### Tuning the mean nearest-neighbour distance of MnS (NiAs type) by strain along [11-20] under uniaxial stress

At what strain along [11-20] under uniaxial stress does the mean nearest-neighbour distance of MnS (NiAs type) reach 2.5087 Å, within 0.0010 Å? Calculations with PBE in GPAW were used to find out. Bear in mind that we can only look at -2.4, -1.6, -0.8 and 0 %, since those are the settings for which runs can be done here.

At 0 %, the starting point, the result is 2.5256 Å. The value so far is too high. Since stretching a crystal usually moves its atoms apart, the next setting to try is -0.8 %, which gives 2.5162 Å. A straight-line estimate through the last two runs lands at about -1.44 %. Since -1.6 % is the nearest available setting, that was run next, giving 2.5082 Å. That is close enough to the target of 2.5087 Å, and the search ends.